Which of 11 crystals of space group P-62m has a longitudinal speed of sound of 5.746 km/s, within 0.100 km/s? The longitudinal speed of sound is calculated with PET-OMat-S in UPET, one candidate at a time. Earlier calculations supply the volume per atom for all candidates, which are listed here.

| candidate | volume per atom (Å³) |
|---|---|
| Fe6SiSn2 | 14.1 |
| TaNb5N6 | 10.9 |
| Cs5AgSe3 | 48.1 |
| Y3VO6 | 17.3 |
| Zr6TeSe5 | 20.7 |
| Co9RhIr2 | 12.0 |
| Pd6Si2Ge | 14.8 |
| Hf3As2S3 | 20.7 |
| Ti3Nb3SiGe2 | 16.4 |
| NbCoSi | 13.6 |
| FeCoP | 10.9 |

Earlier results for crystals of space group P-62m show that those with a larger volume per atom mostly have a lower longitudinal speed of sound, and this guides the choice.

Fe6SiSn2 comes first. Its longitudinal speed of sound is 4.355 km/s. The value falls short, so the next candidate has a smaller volume per atom: TaNb5N6 (10.9 Å³), giving 7.805 km/s. Linear estimate from the last two results: a volume per atom of about 12.8 Å³. The closest remaining candidate is NbCoSi, at 13.6 Å³, giving 6.612 km/s. The results and the rule behind the search point to a volume per atom between 13.6 Å³ and 14.1 Å³, and none of the untried candidates lies within that range. Of the crystals computed in three runs, NbCoSi came closest, at 6.612 km/s.